In this protocol the effective hole mass of 10 crystals that contain aluminium is calculated one crystal after the other with r2SCAN+D3(BJ) in VASP until one of them reaches 1.421 mₑ within 0.006 mₑ. All calculations start from crystal structures that had been relaxed beforehand with r2SCAN.

Values of the minimum direct gap from earlier calculations are available for all candidates and are listed below.

\begin{tabular}{lrr}
\hline
candidate & structure & minimum direct gap (eV) \\
\hline
Al7Sb2P5 & R3m & 1.1 \\
Al5Sb3As2 & R3m & 0.8 \\
Al5SbAs3P & Cm & 1.1 \\
AlGaIn4As6 & Cm & 0.5 \\
Al5As4P & R3m & 2.6 \\
Al2AsP & R3m & 2.6 \\
Al2Ga2InAs5 & Cm & 1.3 \\
AlIn5P6 & Cm & 1.4 \\
Al4SbAs2P & P3m1 & 0.9 \\
MgAlInO4 & Imma & 3.4 \\
\hline
\end{tabular}

In earlier results for crystals that contain aluminium, those with a larger minimum direct gap have mostly shown a larger effective hole mass too, and the selection of candidates relies on this.

We begin with Al2AsP, and the calculation gives 0.309 mₑ. To raise the value toward the target, a crystal with a larger minimum direct gap is chosen next: MgAlInO4, at 3.4 eV, which gives 1.424 mₑ. This lies within the tolerance around the target of 1.421 mₑ, so this crystal is the one sought, found after two runs.